Among 13 crystals of space group P6_3/mmc that contain nitrogen, we look for one with a mean nearest-neighbour distance of 2.90 Å, to within 0.03 Å. Candidates are calculated one after another with PET-OMAD-S in UPET 0.3.1.

The table below gives the known mean atomic mass of each candidate.

```
candidate  mean atomic mass (u)
Ba3SbN                    109.6
Li3N                        8.7
TiMoN2                     43.0
GaSn2N                     80.3
InN                        64.4
Ba3AgN                    106.8
MgMoN2                     37.1
TaN                        97.5
VZn3N3                     41.3
TiN                        30.9
Zr2SN2                     48.5
Zr2TeN2                    67.6
NbN                        53.5
```

For crystals of space group P6_3/mmc that contain nitrogen, earlier results indicate that the mean nearest-neighbour distance is mostly larger where the mean atomic mass is higher. The choice of candidates follows this trend.

First candidate: Zr2TeN2, with 2.34 Å. Too low, so a higher mean atomic mass is chosen: Ba3SbN, at 109.6 u. Result: 2.88 Å. This is the crystal that was looked for. The search took two runs.